This part of the data set records a search for the pressure that brings the lattice parameter c of RuBiO3 (P4mm) to 3.817 Å, to within 0.004 Å, using calculations with LDA in SIESTA. Runs can be carried out at 0, 5, 10 and 20 GPa and at no other settings.

The search begins at 0 GPa, where the result is 3.840 Å.

The result up to here was too high. Given that pressure usually shortens the lattice parameters, the appropriate next setting was 10 GPa, and it gave 3.799 Å.

From a straight line through the previous two points, the target should lie at about 5.6 GPa. The run at 5 GPa, the closest setting available, returns 3.819 Å.

That result lies close enough to the target of 3.817 Å, and no further runs were needed.

The table below lists every run described above in the order in which it was carried out.

```
pressure (GPa)  c (Å)
0               3.840
10              3.799
5               3.819
```